Our task is to find the strain along [001] under uniaxial stress at which KTaO3 (cubic perovskite) has a mean nearest-neighbour distance of 2.152 Å, within 0.002 Å. We shall do this by running PBEsol calculations in CP2K. We are limited to a fixed set of settings here, namely -4.5, -3, -1.5 and 0 %, so no other values can be chosen.

Our first calculation is at -1.5 %. The result is 2.137 Å. So far the value is too low. Since stretching a crystal usually moves its atoms apart, the next setting to try is 0 %, which gives 2.151 Å. This is near enough to 2.152 Å, so we stop after two runs.